Ta2C (CdI2 type): density as a function of biaxial strain in the (0001) plane

The question is at which biaxial strain in the (0001) plane the density of Ta2C (CdI2 type) reaches 14.75 g/cm³, within 0.04 g/cm³. Calculations with PBEsol in GPAW 26.7.0 answer it. Each run must use one of the settings -2, -1, 0, +1 and +2 %.

Run one is at 0 %. It gives 15.17 g/cm³. The value so far is too high. It is known that stretching a crystal usually lowers its density. The next setting is chosen on the side this points to. That setting is +1 %. It gives 14.96 g/cm³. A linear estimate from the last two runs puts the target near +2.0 %. The run is made at +2 %, the closest setting. The result is 14.74 g/cm³. With 14.74 g/cm³, the run at +2 % lies within the tolerance. The search is complete after three runs.